The target is a minimum direct gap of 2.14 eV for WMo3O12 (Pm), with a tolerance of 0.03 eV, and the setting to be varied is the biaxial strain in the (001) plane. The calculations are done with rVV10 in the unnamed plane-wave code. For this question, the available settings are -2.4, -1.2, 0, +1.2 and +2.4 %. Runs at any setting in between cannot be made.

At +2.4 %, the first run gives a value of 2.57 eV. With the first run at an extreme setting and its value too high, all remaining choices lay on one side. Of these, +1.2 % was taken next. Its result was 2.48 eV. Drawing a straight line through the last two runs places the target near −3.3 %. The closest setting that can be used is −2.4 %, and there the result is 1.97 eV. A straight line through the last two results reaches the target at about −1.2 %. The nearest available setting is −1.2 %, which gives 2.15 eV. With 2.15 eV at −1.2 %, the target of 2.14 eV is met, after four runs in total.